To answer at which biaxial strain in the (001) plane the band gap of TiSi3C4 (P-4m2) reaches 1.345 eV within 0.006 eV, runs with r2SCAN in GPAW are carried out. Within this work, runs are possible at -2, -1, 0, +1 and +2 % and at no other settings.

First, 0 % is tried, giving 1.367 eV. The value is too high. Which way to move is not yet known from one run, so −2 % is tried next and gives 1.256 eV. Choosing −1 %, which lies between −2 % and 0 %, where the target is bracketed, gives 1.344 eV. Since this result is close enough to the target of 1.345 eV, the search ends. Between the runs, interpolation places exactly 1.345 eV at about −0.96 %.